This search examines 11 crystals of three elements for an effective electron mass of 0.532 mₑ, with a tolerance of 0.010 mₑ. Each candidate is calculated individually with PBE+D3, using CP2K. The crystal structures used in these calculations had previously been relaxed with PBE. Earlier calculations provide the minimum direct gap for every candidate, as given in the following table.

\begin{tabular}{lrr}
\hline
candidate & structure & minimum direct gap (eV) \\
\hline
BaCa2F6 & Immm & 6.828 \\
Si3Ge3N8 & Imm2 & 2.054 \\
AlInO3 & R-3c & 2.032 \\
BaSnO3 & R32 & 1.286 \\
AlInS3 & R-3 & 1.427 \\
Cd6Te5Se & P31m & 0.534 \\
AlInO3 & R3c & 2.301 \\
Ag4I3Cl & Pm-3m & 2.104 \\
LuAl3O6 & R3 & 4.908 \\
Mg3N2O8 & P2\_1/c & 4.993 \\
BaSeS & Cc & 1.056 \\
\hline
\end{tabular}

Earlier results for crystals of three elements show that those with a larger minimum direct gap mostly have a larger effective electron mass. This guides the choice of candidates.

Starting with AlInO3 (R-3c), one obtains an effective electron mass of 0.265 mₑ. The value is below the target. A larger minimum direct gap is therefore sought, and LuAl3O6 (4.908 eV) is calculated next, giving 0.370 mₑ. Since the result is too low, the search moves to a larger minimum direct gap. The candidate BaCa2F6, whose minimum direct gap is 6.828 eV, gives 0.531 mₑ. It is thus the crystal that was sought, and the search ends here.